Question: which of 10 crystals of space group Cm has a minimum direct gap of 5.895 eV, within 0.080 eV? The minimum direct gap is calculated with GLLB-SC in GPAW, one candidate at a time. The crystal structures were relaxed beforehand with PBEsol.

Already known for every candidate is its mean atomic mass:

```
candidate     mean atomic mass (u)
ZnCd6S7                      68.88
Al2Ga3AsP4                   46.20
Zn3Cd3SeS5                   64.39
Al4As3P                      45.46
Si7Ge5                       46.65
HfSi2GePb2N8                 59.55
AlGa5In2N8                   44.83
Mg3Zn3Se2S4                  46.27
AlGaO3                       28.94
AlGaIn2P4                    56.28
```

Guide: among crystals of space group Cm, earlier results link a higher mean atomic mass with a smaller minimum direct gap in most cases.

Starting with Zn3Cd3SeS5, the calculation gives 2.575 eV. The result is below the target. A lower mean atomic mass is needed, so AlGa5In2N8 (44.83 u) comes next and gives 2.255 eV. Against the rule of thumb, the result for AlGa5In2N8 lies further from the target. Mean atomic mass alone does not decide the outcome, and the search goes on. Since the value is too low, the next candidate has a lower mean atomic mass: AlGaO3, with 28.94 u. Result: 5.884 eV. This is the crystal sought, and the search stops here after three runs.